Search over share of Mg replaced by Sn for a chosen volume per atom of Mg3ZnO4 (Cmmm)

The question is at which share of Mg replaced by Sn the volume per atom of Mg3ZnO4 (Cmmm) reaches 9.5 Å³, within 0.2 Å³. This is answered by calculations with PBEsol in GPAW. It should be kept in mind that calculations are possible at 0, 33.3, 66.7 and 100 % and at no other settings.

The initial run was done at 66.7 % and yields 13.5 Å³. As the result is too high and the direction is not yet clear from one point, 33.3 % was tried as well. This gives 11.4 Å³. The linear estimate based on the last two points is about 3 %. Since 0 % is the nearest setting that can be used, it was run next and yields 9.5 Å³. The result is close enough to the target of 9.5 Å³, and three runs were needed in total.